For InTe (rock salt) I look for the pressure at which the volume per atom comes to 29.4 Å³, within 0.1 Å³, using r2SCAN+D3(BJ) calculations in GPAW. Runs are possible at 0, 0.5, 1 and 2 GPa, and at no other settings.

To start, I take 2 GPa and get 28.4 Å³. I have a value that is too low. Because pressure lowers the volume per atom, the next setting to try is 0.5 GPa, and it yields 29.1 Å³. Drawing a straight line through the last two results, I expect the target near -0.14 GPa. I take the closest available setting, 0 GPa, and get 29.4 Å³. That meets the target 29.4 Å³ within the tolerance, and I stop.